Target: a minimum direct gap of 2.3 eV, within 0.1 eV, among 15 crystals that contain tin. Each candidate is calculated in turn with HSE06 in PySCF. All structures had been relaxed with PBEsol before these calculations.

The mean atomic mass of each candidate is already known:

| candidate | structure | mean atomic mass (u) |
|---|---|---|
| TiNiSn | half-Heusler | 75.1 |
| CdSnP2 | I-42d | 73.3 |
| SnC | P6_3mc | 65.4 |
| SiSn3 | P-4m2 | 96.1 |
| Ge2SnTe3 | P-3m1 | 107.8 |
| SnNF | half-Heusler | 50.6 |
| CsSnBr3 | cubic perovskite | 98.3 |
| SnO2 | rutile | 50.2 |
| SiSn | wurtzite | 73.4 |
| SnSiO4 | Cmmm | 35.1 |
| ZrTiPd2Sn2 | P-4m2 | 98.2 |
| SnPbO3 | P4mm | 74.8 |
| ZnGe2SnN4 | Cm | 48.2 |
| SiSn | P3m1 | 73.4 |
| SnO2 | P4_2/nmc | 50.2 |

For crystals that contain tin, earlier results show that a higher mean atomic mass mostly goes with a smaller minimum direct gap, and the choice of candidates follows this.

We start with SiSn3, which gives 0.3 eV.

To raise the result, SnO2 (rutile) is chosen for its lower mean atomic mass of 50.2 u. It gives 2.3 eV.

This is within tolerance of the target, 2.3 eV, so this crystal is the one sought. The search took two runs.